Tuning the surface energy of VO2 (P4_2/mnm) by thickness of a film with (100) faces

Objective: find the thickness of a film with (100) faces at which the surface energy of VO2 (P4_2/mnm) reaches 0.581 J/m² within 0.002 J/m². Each run is a PBE calculation in SIESTA. Runs are available only at the following settings: 4.6, 6.9, 9.2 and 11.5 Å.

The first run is made at 4.6 Å and gives 0.714 J/m².

The initial run, at the outermost available setting, gave a value that is too high. One side of the range is left. 6.9 Å is tried next and yields 0.666 J/m².

Direction correct, step insufficient. Next run at 9.2 Å: 0.587 J/m².

Moving further in the same direction, to 11.5 Å, gives 0.582 J/m².

This meets the target within the tolerance, which concludes the search.